The task is to find the biaxial strain in the (0001) plane at which MgO (wurtzite) has a minimum optical phonon frequency of 186.3 cm⁻¹, to within 1.0 cm⁻¹. The answer is sought through PBE calculations in Quantum ESPRESSO 7.5. The available runs are limited to the settings 0, +0.75, +1.5 and +2.25 %.

The initial run is made at +0.75 % and gives 192.6 cm⁻¹. With the value too high and only one run available, the direction is unknown, and a second run at +2.25 % returns 214.2 cm⁻¹. From the last two runs, a linear estimate puts the target at about +0.31 %. At 0 %, the nearest setting to this, the result is 185.8 cm⁻¹. The result meets the target within the tolerance, and the search stops here, after three runs.

The following table gives every run, in the sequence in which it was performed.

\begin{tabular}{lr}
\hline
strain (\%) & min. optical phonon at Γ (cm⁻¹) \\
\hline
0.75 & 192.6 \\
2.25 & 214.2 \\
0 & 185.8 \\
\hline
\end{tabular}